Suppose we need the effective hole mass of GaAlSb2 (Cm) to be 0.151 mₑ, within 0.009 mₑ. Calculations with LDA in SIESTA tell us which share of Sb replaced by P achieves this. Calculations are available only at the following settings: 0, 50, 75 and 100 %.

The first run, at 0 %, gives 0.085 mₑ. The opening run was placed at the edge of the range of settings. Its result fell short of the target, which leaves only the settings on one side to explore. Moving to 75 % gives 0.206 mₑ. A straight line through the last two runs reaches the target at about 41 %. The nearest available setting is 50 %, which gives 0.146 mₑ. This is close enough to 0.151 mₑ to end the search, which took three runs in total.